At what biaxial strain in the (110) plane does the refractive index at 193 nm of CdGeP2 (I-42d) reach 1.647 within 0.004? Runs with HLE17 in VASP settle this. All structures were first relaxed with HSE06 and then used for these calculations. Calculations are available only at 0, +0.8, +1.6 and +2.4 %, so the answer must be chosen from these settings.

The first run, at +1.6 %, gives 1.592. This is too low, and one run does not show which way to go, so a second run follows at +2.4 %. It gives 1.558. A straight line through the two latest results gives about +0.31 % for the target. The nearest available setting, 0 %, yields 1.645. This meets the target of 1.647 within the tolerance, and no further runs are needed.